Using VASP with PBEsol, several runs were made to find the strain along [010] under uniaxial stress at which TaNbMo3 (Cm) has a mean nearest-neighbour distance of 2.7437 Å, allowing a difference of 0.0010 Å. Only a fixed set of settings is available for the runs, namely -2, -1, 0, +1 and +2 %.

At -1 %, the first calculation gives 2.7288 Å.

At this stage the value is too low. Since stretching a crystal usually moves its atoms apart, the search moved to +1 %, and the calculation there gave 2.7386 Å.

A linear estimate from the last two runs gives about +2.0 %. The next run is therefore made at +2 %, the nearest available setting, and gives 2.7439 Å.

This meets the target of 2.7437 Å within the tolerance, and the search ends.

The table below lists all the runs described above, in the order in which they were made.

| strain (%) | mean nearest-neighbour distance (Å) |
|---|---|
| -1 | 2.7288 |
| 1 | 2.7386 |
| 2 | 2.7439 |